Question: which biaxial strain in the (001) plane brings the band gap of Sc3AlB2N6 (Cm) to 1.42 eV, within 0.01 eV? We use LDA calculations in CP2K to find out. Structure relaxation was a separate step. It used another method, PBE. Only the settings -0.5, 0, +0.5 and +1 % can be used for the runs.

We start at 0 %. The result is 1.50 eV. The result is above the target. To find the direction, we run at +0.5 %. This gives 1.57 eV.

A linear estimate from the last two runs gives about −0.57 %. The nearest setting available is −0.5 %. There we get 1.41 eV. We are close enough to 1.42 eV now, so we stop. In total we made three runs.